The question is which of 9 crystals that contain silicon has a bulk modulus of 242.02 GPa, within 5.00 GPa. We calculate the bulk modulus for one candidate at a time, with PET-MAD-S 1.6 in UPET. Previous calculations provide the formation energy of all candidates, and we summarise them in the table that follows.

| candidate | formation energy (eV/atom) |
|---|---|
| WMoSi2Ge2 (Amm2) | -0.15 |
| Si3Ge3N8 (C2) | -0.67 |
| NbSi3C4 (P3m1) | -0.15 |
| Si4GeC5 (I-4) | -0.20 |
| Si5Ge6Sn (P3m1) | 0.06 |
| W2MoSiGe5 (C2) | 0.03 |
| ZrSiC2 (P-4m2) | -0.05 |
| Cd2Si2AsP3 (C2) | -0.26 |
| Si7PbC8 (P3m1) | 0.01 |

The choice is guided by earlier results for crystals that contain silicon. In those, crystals with a higher formation energy mostly show a lower bulk modulus.

We begin with Si5Ge6Sn. Result: 72.58 GPa. The result is below the target. We therefore choose a candidate with a lower formation energy, namely Si3Ge3N8 (-0.67 eV/atom), and obtain 242.39 GPa. The search ends with Si3Ge3N8, whose value of 242.39 GPa meets the target of 242.02 GPa, after two runs.